The question was at which strain along [001] under uniaxial stress the mean nearest-neighbour distance of Sr2MnCoO5 (P4/mmm) reaches 2.0636 Å, within 0.0010 Å. We answered it with PBE calculations in GPAW. Calculations could be set up at -1.2, 0, +1.2 and +2.4 % and at no other settings.

At 0 %, the first calculation gave 2.0674 Å. Because stretching a crystal usually moves its atoms apart and the last result was too high, the next setting followed directly: −1.2 %. Its run gave 2.0614 Å. No setting met the target. −1.2 % and 0 % are neighbours among the available settings and their results bracket 2.0636 Å, but neither was within the tolerance. The closest was −1.2 %, with 2.0614 Å. A straight line between the two results reaches the target at about −0.8 %.